GaInAsN (R3m): finding the right pressure for a target lattice parameter a

This search looks for the pressure that brings the lattice parameter a of GaInAsN (R3m) to 3.1518 Å (tolerance 0.0020 Å). Calculations use rVV10 in the unnamed plane-wave code. The available settings are limited to 0, 1, 2, 3 and 4 GPa, and the answer must be sought among these.

The first run, at 4 GPa, gives 3.1181 Å. The value so far is too low. Since pressure usually shortens the lattice parameters, the next run uses 3 GPa, which gives 3.1290 Å. From a straight line through the two latest results, the target should be near 0.9 GPa. At 1 GPa, the closest option, the result is 3.1526 Å. That is within the tolerance, so the search stops here after three runs.

The table below collects the runs above, oldest first.

```
pressure (GPa),a (Å)
4,3.1181
3,3.1290
1,3.1526
```